## Finding the strain along [100] under uniaxial stress that gives Sr2TaAlO6 (P4/mmm) a chosen volume per atom

We want to know the strain along [100] under uniaxial stress at which Sr2TaAlO6 (P4/mmm) has a volume per atom of 11.97 Å³, to within 0.01 Å³. The runs below were done with PBEsol in VASP. Calculations are available only at the following settings: -1, -0.5, 0, +0.5 and +1 %.

At +0.5 %, the first run gives 12.04 Å³.

At this point the result is too high. It is known that stretching a crystal usually gives it more volume. The search therefore continues with 0 %, and the value becomes 12.01 Å³.

Drawing a straight line through the last two results, we expect the target at about -0.67 %. The run at -0.5 %, the nearest setting we can use, gives 11.97 Å³.

With this result the target of 11.97 Å³ is met, and the search ends.